Among 13 point defects in crystals that contain arsenic, which has a change in volume per atom of 0.88 %? We accept a deviation of 0.10 %. The change in volume per atom comes from PBEsol calculations in VASP, one candidate at a time.

Each candidate's distance to the site's neighbours, taken from earlier calculations:

```json
[
  {"candidate": "Al2SbAs", "crystal structure": "P-4m2", "defect": "25% Hg", "mean distance to neighbours (Å)": 2.7342},
  {"candidate": "Al2Ga2SbAs3", "crystal structure": "P-4m2", "defect": "Se-doped, cell of 32 atoms", "mean distance to neighbours (Å)": 2.5645},
  {"candidate": "NiRhAs", "crystal structure": "P4/nmm", "defect": "12.5% Zn", "mean distance to neighbours (Å)": 2.5100},
  {"candidate": "Al4Ga2As3P3", "crystal structure": "Pm", "defect": "S-doped, cell of 24 atoms", "mean distance to neighbours (Å)": 2.4455},
  {"candidate": "AlIn3AsN3", "crystal structure": "Pm", "defect": "16.7% Sn, +2.4% biaxial strain in the (100) plane", "mean distance to neighbours (Å)": 2.1712},
  {"candidate": "SrAgAs", "crystal structure": "P6_3/mmc", "defect": "Cd-doped, cell of 24 atoms", "mean distance to neighbours (Å)": 2.6440},
  {"candidate": "SiAs2", "crystal structure": "Pa-3", "defect": "Se-doped, cell of 24 atoms", "mean distance to neighbours (Å)": 2.5748},
  {"candidate": "Al5InAs3P3", "crystal structure": "Cm", "defect": "16.7% Si", "mean distance to neighbours (Å)": 2.4507},
  {"candidate": "TaNb3As2P2", "crystal structure": "C2", "defect": "12.5% Se", "mean distance to neighbours (Å)": 2.5878},
  {"candidate": "LaZnAgAs2", "crystal structure": "P3m1", "defect": "Pb-doped, cell of 30 atoms", "mean distance to neighbours (Å)": 2.8669},
  {"candidate": "AlIn2SbAs2", "crystal structure": "P3m1", "defect": "Hg-doped, cell of 24 atoms", "mean distance to neighbours (Å)": 2.7249},
  {"candidate": "Al4GaInAs6", "crystal structure": "C222", "defect": "Sn-doped, cell of 24 atoms", "mean distance to neighbours (Å)": 2.6250},
  {"candidate": "GaAlAs2", "crystal structure": "P3m1", "defect": "Hg-doped, −0.8% biaxial strain in the (0001) plane, cell of 36 atoms", "mean distance to neighbours (Å)": 2.5813}
]
```

In point defects in crystals that contain arsenic, a larger distance to the site's neighbours tends to come with a larger change in volume per atom. Earlier results show this, and it steers the next pick. The first candidate is Se-doped Al2Ga2SbAs3. Its change in volume per atom comes out as -0.72 %. This lies below the target. We move to a larger distance to the site's neighbours and pick Al2SbAs with 25% Hg (2.7342 Å). It gives 2.59 %. A straight line through the last two results puts the target at a distance to the site's neighbours of about 2.6465 Å. The closest remaining candidate is Cd-doped SrAgAs, at 2.6440 Å. It gives 0.90 %. So this crystal is the one. The search took three runs.